Search among crystals of three elements for a target maximum zone-centre phonon frequency without LO shift

Which of 10 crystals of three elements has a maximum zone-centre phonon frequency without LO shift of 293.7 cm⁻¹, within 30.0 cm⁻¹? Candidates are run in turn with optB88-vdW in SIESTA.

Starting point: volume per atom per candidate, from earlier calculations.

```json
[
  {"candidate": "GaCuSe2", "structure": "I-42d", "volume per atom (Å³)": 23.2},
  {"candidate": "LiTaO3", "structure": "Cmcm", "volume per atom (Å³)": 14.1},
  {"candidate": "Cu3SbS4", "structure": "I-42m", "volume per atom (Å³)": 20.6},
  {"candidate": "SrCaF4", "structure": "R-3m", "volume per atom (Å³)": 14.9},
  {"candidate": "GaInAs2", "structure": "P3m1", "volume per atom (Å³)": 26.9},
  {"candidate": "ZrSeS", "structure": "C2/m", "volume per atom (Å³)": 24.5},
  {"candidate": "CuAg3Cl4", "structure": "P-43m", "volume per atom (Å³)": 25.5},
  {"candidate": "TaWN2", "structure": "P-6m2", "volume per atom (Å³)": 10.7},
  {"candidate": "In2CO", "structure": "P3m1", "volume per atom (Å³)": 17.4},
  {"candidate": "B2PN", "structure": "P-6m2", "volume per atom (Å³)": 12.6}
]
```

For crystals of three elements, earlier results link a larger volume per atom to a mostly lower maximum zone-centre phonon frequency without LO shift. The next candidate is chosen on that basis.

1. First candidate: LiTaO3. Calculated maximum zone-centre phonon frequency without LO shift: 878.9 cm⁻¹.
2. This is too high, so a crystal with a larger volume per atom is next: GaCuSe2, with 23.2 Å³. It gives 234.8 cm⁻¹.
3. A straight line through the two latest points meets the target near a volume per atom of 22.4 Å³, so Cu3SbS4 (20.6 Å³) is chosen. Result: 288.5 cm⁻¹.

That matches the target of 293.7 cm⁻¹, so this crystal is the one sought. The search is complete after three runs.